The question: at which pressure does the lattice parameter b of ZnIn2O4 (Pnma) reach 3.2665 Å, within 0.0030 Å? Calculations with PBEsol in SIESTA answer it. Only the settings 0, 1.5, 3, 4.5 and 6 GPa are open to us.

The search starts at 0 GPa, which gives 3.2991 Å. At this point the value is too high. A known fact helps here: pressure usually shortens the lattice parameters. It points the search toward 3 GPa. The value for 3 GPa is 3.2663 Å. The target was 3.2665 Å. This result lies within the tolerance, so we stop after two runs.